The question is which biaxial strain in the (100) plane gives ZrNbSiGe (Pmmm) a density of 6.655 g/cm³, within 0.007 g/cm³. Runs at several settings with PET-OMat-S in UPET answer it. For reference, the available settings are -1, -0.5, 0, +0.5 and +1 %, and no others.

At 0 %, the first calculation yields 6.689 g/cm³.
The value so far is too high. Since stretching a crystal usually lowers its density, the next run moves to +0.5 %, which gives 6.654 g/cm³.
This falls within the tolerance, so the search is complete.